For Sc3Al2InN6 (P3m1), where does the maximum zone-centre phonon frequency without LO shift hit 709 cm⁻¹, to within 2 cm⁻¹, as we vary the pressure? We find out with PET-OMAD-S in UPET. Now, runs can be done at 0, 2, 4, 6 and 8 GPa, but not at any other setting.

The first run is at 0 GPa, and it comes out at 685 cm⁻¹. An extreme setting was tried first, and its value is too low. The search therefore moves to the remaining side, starting with 4 GPa, which yields 701 cm⁻¹. Drawing a straight line through the last two points puts the target near 6.0 GPa, so we go to 6 GPa, the closest available setting, and get 709 cm⁻¹. That is close enough, and with three runs made the search is finished.